Using PBEsol in Quantum ESPRESSO 7.5, we search for the biaxial strain in the (001) plane that gives Sr2TiNbO6 (P4/mmm) an in-plane stress of 1.8 GPa, within 0.4 GPa. The settings available for the runs were -1, -0.5, +0.5 and +1 %, and no others.

The first run, at +1 %, gives 3.8 GPa.

The value so far is too high. Since more stretching needs more tensile stress, the next setting should lie on the side that corrects this, so we try +0.5 %, which gives 2.0 GPa.

With this result inside the tolerance, we can stop the search.